Our target is a lattice parameter a of 6.5417 Å for BaClF (half-Heusler), within 0.0100 Å. We vary the pressure and calculate each setting with LDA in SIESTA. We restrict the search to 0, 2, 4 and 8 GPa, since the setup allows runs at these settings only.

Our first run uses 8 GPa and returns 6.4230 Å. The last run leaves the value too low. It is known that pressure usually shortens the lattice parameters. Accordingly, the next run takes 2 GPa, giving 6.6058 Å.

A straight line through the last two runs reaches the target at about 4.1 GPa. The nearest available setting is 4 GPa, and it gives 6.5377 Å. That meets the tolerance, and the search for 6.5417 Å ends here.